Problem: find the share of Se replaced by I for which the lattice parameter a of BeSe (zinc blende) equals 5.178 Å within a tolerance of 0.004 Å. Calculations use PET-OMat-S in UPET. Consider only 0, 3.7, 6.25 and 12.5 %, since runs at any other setting are not possible here.

The run at 3.7 % returns 5.199 Å. Since the value is too high and one run does not fix the direction, a second point is taken at 6.25 %. It gives 5.211 Å. Since the step increased the distance to the target, the next setting is 0 %, on the opposite side. It yields 5.179 Å. This lies within the tolerance, and the search ends.